For HfSiO4 (I4_1/amd), the pressure is sought at which the longitudinal speed of sound equals 7.57 km/s to within 0.02 km/s. Each run uses PBEsol in Quantum ESPRESSO. The available settings are limited to 0, 3, 6 and 12 GPa.

The search begins at 0 GPa, with a result of 7.36 km/s. The value from the first run, at the end of the range, is too low. The search therefore continues on the one remaining side with 3 GPa, which yields 7.48 km/s. A linear estimate from the last two runs places the target near 5.2 GPa. The closest setting that can be run is 6 GPa, and it gives 7.58 km/s. The target is reached at 6 GPa, where the value is 7.58 km/s. In total, three runs were made.

Each run described above appears in the table below, in the order in which it was made.

```
pressure (GPa)  longitudinal speed of sound (km/s)
0                                             7.36
3                                             7.48
6                                             7.58
```